At what biaxial strain in the (001) plane does the band gap of Na7LiB4O10 (P1) come to 3.991 eV, within 0.005 eV? This is answered by calculations with TPSS, carried out in Quantum ESPRESSO. Before these calculations, all structures were relaxed with a different method, PBE. The settings covered by the runs are -2, -1, 0, +1 and +2 %. No other settings can be checked with this data.

The search starts at 0 %, where the result is 4.050 eV. This is too high. With one run it is not yet clear which way to go, so a second run is made at +2 %. It gives 3.988 eV.

This is within the tolerance, and the search ends after two runs. If one interpolates between the runs, a value of exactly 3.991 eV corresponds to about +1.90 %.